The question was which of 13 indium-doped crystals has a change in volume per atom of −0.63 %, within 0.10 %. The change in volume per atom had to be calculated with PET-OMat-S in UPET 0.3.1 for one candidate at a time. The following table gives the distance to the site's neighbours of the candidates, taken from earlier calculations.

```
candidate   crystal structure                                                              defect  mean distance to neighbours (Å)
ZnGeSb2                 P-4m2                                          In-doped, cell of 32 atoms                            3.067
Sr2NiMoO6                I4/m                                          In-doped, cell of 40 atoms                            2.136
GaAl3N4                  P3m1                                          In-doped, cell of 32 atoms                            2.100
FeCu2GeS4               I-42m                                          In-doped, cell of 32 atoms                            2.509
Li2MgBi                P4/mmm                                          In-doped, cell of 32 atoms                            3.095
ZnCu2GeS4               I-42m                                          In-doped, cell of 40 atoms                            2.524
Ge3SnTe3Se                 Pm                                          In-doped, cell of 32 atoms                            3.142
HfVO4                    Cmmm                                          In-doped, cell of 24 atoms                            2.167
Si5Ge                   P-3m1                                          In-doped, cell of 48 atoms                            2.531
ZnCdHgS3                 P3m1  In-doped, +2% biaxial strain in the (0001) plane, cell of 24 atoms                            2.578
SiGe3                   P-4m2                                          In-doped, cell of 64 atoms                            2.601
Sn2PbSe2S                P3m1                                          In-doped, cell of 24 atoms                            3.048
La2CuAgSi2              P-6m2                                          In-doped, cell of 24 atoms                            2.563
```

To choose the next candidate, I relied on earlier results for indium-doped crystals: those with a larger distance to the site's neighbours mostly show a smaller change in volume per atom.

1. The search began with In-doped FeCu2GeS4, which gave 2.44 %.
2. That is too high, so I took a crystal with a larger distance to the site's neighbours next: In-doped Ge3SnTe3Se, with a distance to the site's neighbours of 3.142 Å. It gave −0.63 %.

This is the crystal I was looking for, so the search ends here.